Searching crystals of space group Cm for a target minimum optical phonon frequency

The aim is a minimum optical phonon frequency of 50.44 cm⁻¹, within 4.00 cm⁻¹, among 13 crystals of space group Cm. Each candidate gets its own PET-OMat-S calculation in UPET 0.3.1. Earlier calculations already give the bulk modulus of every candidate, listed below.

| candidate | bulk modulus (GPa) |
|---|---|
| Zn2Pb3Se2S3 | 31 |
| BiAsSe4 | 29 |
| BiSb3Te5Se | 10 |
| TaNb2P3 | 191 |
| Co2Ni3Cu2 | 180 |
| TaNbC2 | 299 |
| NiCu2Ru | 184 |
| Nb3Te5Se | 61 |
| Fe3CoPd3 | 139 |
| SiC11 | 352 |
| GaInAsN | 80 |
| YSc2InN4 | 167 |
| Ni7RuSi8 | 169 |

Earlier results for crystals of space group Cm show that those with a higher bulk modulus mostly have a higher minimum optical phonon frequency. This guides the choice among the candidates.

First candidate: Co2Ni3Cu2, with a minimum optical phonon frequency of 124.35 cm⁻¹. With the value too high, GaInAsN comes next for its lower bulk modulus of 80 GPa, and it gives 49.06 cm⁻¹. Close enough to 50.44 cm⁻¹. This crystal is the one, found after two runs.